Using VASP at the rev-vdW-DF2 level, we search for the biaxial strain in the (0001) plane at which GaGe2SbTe5 (P3m1) attains a volume per atom of 28.20 Å³, to within 0.04 Å³. Runs are available exclusively at -1.6, -0.8, 0, +0.8 and +1.6 %, and no intermediate settings were examined.

Starting at +0.8 %, we obtain 28.58 Å³. The present value is too high. Because stretching a crystal usually gives it more volume, the appropriate next setting is -0.8 %, and this yields 28.19 Å³. This value meets the target within the tolerance, and no further calculations are required.